The question is at which share of Ag replaced by Na the lattice parameter c of Ag2GeS3 (Cmc2_1) reaches 6.027 Å, within 0.030 Å. Calculations with MACE-MPA-0 in MACE are used to answer it. The accessible settings are limited to 0, 25, 50, 75 and 100 %, and the answer is therefore confined to these values.

A first calculation was made at 0 %. It gave 6.559 Å. Because the first run was made at the extreme setting and its result was too high, the search can proceed in one direction only. The run at 50 % followed and gave 6.362 Å. The direction was correct but the step too small. Continuing to 100 % gave 5.923 Å. With the target between the values at 50 % and 100 %, the intermediate setting 75 % was tried. It gave 6.009 Å. This result falls within the accepted tolerance around the target of 6.027 Å. No further setting was tested. For a result of exactly 6.027 Å, interpolation between the runs indicates about 73.7 %.

A complete record of the runs, arranged in the order in which they were performed, is given below.

| share replaced (%) | c (Å) |
|---|---|
| 0 | 6.559 |
| 50 | 6.362 |
| 100 | 5.923 |
| 75 | 6.009 |